We searched among 13 crystals of space group P4/mmm that contain nitrogen for one with a Fermi velocity of 7.4 ×10⁵ m/s, within 0.1 ×10⁵ m/s, calculating the Fermi velocity with PBE in Quantum ESPRESSO for one candidate at a time. Structural relaxation had been carried out separately with PBEsol before the properties were computed. As a guide to the search, the table below lists the mean atomic mass of each candidate, which is already known.

```
candidate  mean atomic mass (u)
Ti2CN                     30.44
HfTiCN                    63.09
LaHfN2                    86.35
HfTiN2                    63.59
Zr2CN                     52.12
Nb2CN                     52.96
ZrTiN2                    41.78
Ta2CN                     96.98
HfNbN2                    74.85
HfCrN2                    64.62
TiCrN2                    31.97
LuTiN2                    62.71
YHfN2                     73.85
```

Among crystals of space group P4/mmm that contain nitrogen, earlier results indicate that a higher mean atomic mass is mostly accompanied by a higher Fermi velocity. This relation was used to select the next candidate.

The first candidate, Ta2CN, gives a Fermi velocity of 9.7 ×10⁵ m/s.

As the value lies above the target, the search continued with HfTiN2, which has a lower mean atomic mass of 63.59 u and gives 7.3 ×10⁵ m/s.

Its value matches the target of 7.4 ×10⁵ m/s within the tolerance, so this is the crystal that was sought.